The density of states near the Fermi level of Al5W3 (Pmmm) should come to 0.49 states/eV per atom (tolerance 0.01 states/eV per atom). The share of Al replaced by Cd is varied, and each setting is calculated with r2SCAN in GPAW. We can set up runs at 0, 5, 10 and 20 % and at no other setting.

The first setting tried is 20 %, which gives 0.58 states/eV per atom. Too high on the first run, which already used an extreme setting. The remaining choices all lie on one side. Trying 5 %: 0.52 states/eV per atom. Moving further in the same direction, to 0 %, gives 0.49 states/eV per atom. Target reached, and the search ends after three runs.